Which of these 12 crystals that contain magnesium has a maximum zone-centre phonon frequency without LO shift of 280.53 cm⁻¹, within 10.00 cm⁻¹? I answered this with MACE-MPA-0 calculations in MACE 0.3.16, one candidate after another. For reference, here is the bulk modulus of every candidate from earlier calculations.

```json
[
  {"candidate": "MgZnO2 (R3m)", "bulk modulus (GPa)": 121.44},
  {"candidate": "MgSiAs2 (R-3m)", "bulk modulus (GPa)": 73.87},
  {"candidate": "Mg2Zn5O7 (R3m)", "bulk modulus (GPa)": 125.87},
  {"candidate": "MgSn5O6 (Cm)", "bulk modulus (GPa)": 40.53},
  {"candidate": "LuMg2 (P6_3/mmc)", "bulk modulus (GPa)": 43.54},
  {"candidate": "Mg3Te2Se (I-4m2)", "bulk modulus (GPa)": 40.05},
  {"candidate": "LiMgPtSn (F-43m)", "bulk modulus (GPa)": 83.59},
  {"candidate": "Mg2Zn2CdS5 (R3m)", "bulk modulus (GPa)": 58.90},
  {"candidate": "MgZn6O7 (Imm2)", "bulk modulus (GPa)": 127.75},
  {"candidate": "Mg2PbS3 (P-3m1)", "bulk modulus (GPa)": 64.52},
  {"candidate": "Mg2Zn2CdO5 (Imm2)", "bulk modulus (GPa)": 110.41},
  {"candidate": "CaMg4Ta (P-6m2)", "bulk modulus (GPa)": 36.94}
]
```

I rely on a trend seen in earlier results for crystals that contain magnesium: those with a higher bulk modulus mostly have a higher maximum zone-centre phonon frequency without LO shift.

The first run, on LiMgPtSn, gives 322.70 cm⁻¹. Too high, so I move to a lower bulk modulus and pick MgSiAs2 (73.87 GPa). The result is 280.29 cm⁻¹. This is the crystal I was looking for.